### Searching crystals that contain strontium for a chosen Debye temperature

We look for a crystal among 10 crystals that contain strontium whose Debye temperature is 157 K, within 10 K. The Debye temperature is calculated with SevenNet-0, using SevenNet, for one candidate after the other. The table below collects the mean nearest-neighbour distance of the candidates, taken from earlier calculations.

```json
[
  {"candidate": "Ba2SrCaCu4Bi4", "structure": "C2/m", "mean nearest-neighbour distance (Å)": 2.97},
  {"candidate": "Sr2TiMnO6", "structure": "Fm-3m", "mean nearest-neighbour distance (Å)": 2.10},
  {"candidate": "Sr3TiRu2O9", "structure": "Cmmm", "mean nearest-neighbour distance (Å)": 2.13},
  {"candidate": "Sr2ZrPbO6", "structure": "P4mm", "mean nearest-neighbour distance (Å)": 2.21},
  {"candidate": "Sr3PbO4", "structure": "Pm-3m", "mean nearest-neighbour distance (Å)": 2.61},
  {"candidate": "Sr2Pt3O8", "structure": "R-3m", "mean nearest-neighbour distance (Å)": 2.11},
  {"candidate": "BaSrHfTiO6", "structure": "Pmmm", "mean nearest-neighbour distance (Å)": 2.18},
  {"candidate": "BaSrHfSnO6", "structure": "R-3m", "mean nearest-neighbour distance (Å)": 2.25},
  {"candidate": "SrHf2PbO6", "structure": "P4/mmm", "mean nearest-neighbour distance (Å)": 2.24},
  {"candidate": "Sr2SbF", "structure": "P4/mmm", "mean nearest-neighbour distance (Å)": 2.81}
]
```

In earlier results for crystals that contain strontium, the mean nearest-neighbour distance and the Debye temperature mostly move in opposite directions, so a larger mean nearest-neighbour distance points to a lower Debye temperature. This guides the choice.

The search starts with Sr2Pt3O8, which gives 302 K. The value lies above the target. We therefore choose a crystal with a larger mean nearest-neighbour distance, namely Sr3PbO4 (2.61 Å), which gives 315 K. Against the rule of thumb, Sr3PbO4 took us further from the target. The mean nearest-neighbour distance is clearly not the only factor, so the search continues. Since the result is above the target, we look for a larger mean nearest-neighbour distance. Ba2SrCaCu4Bi4, at 2.97 Å, gives 154 K. With a result this close to 157 K, this crystal is the answer, found after three runs.